Share of Rb replaced by Cs as a control on the density of states near the Fermi level of Rb (bcc)

Using LDA (VWN) in FLEUR MaX-R8.1, we look for the share of Rb replaced by Cs that brings the density of states near the Fermi level of Rb (bcc) to 0.91 states/eV per atom, allowing a tolerance of 0.01 states/eV per atom. The structures used here had previously been relaxed with PBEsol. Calculations are available only at the following settings: 0, 25, 50, 75 and 100 %.

Starting at 0 %, the result is 0.89 states/eV per atom.

Starting from an end setting, the search obtained a value below the target, so only settings on the opposite side remain under consideration. Of these, 50 % is taken next and gives 1.00 states/eV per atom.

Since the results at 0 % and 50 % bracket the target, we try 25 %, which lies between them, and obtain 0.95 states/eV per atom.

The search ends without a suitable setting. The target, 0.91 states/eV per atom, falls between the results for 0 % and 25 %, two adjacent settings, and neither lies within the tolerance. The nearer result is that of 0 %, at 0.89 states/eV per atom. Interpolating linearly between them suggests the target would be reached near 8 %.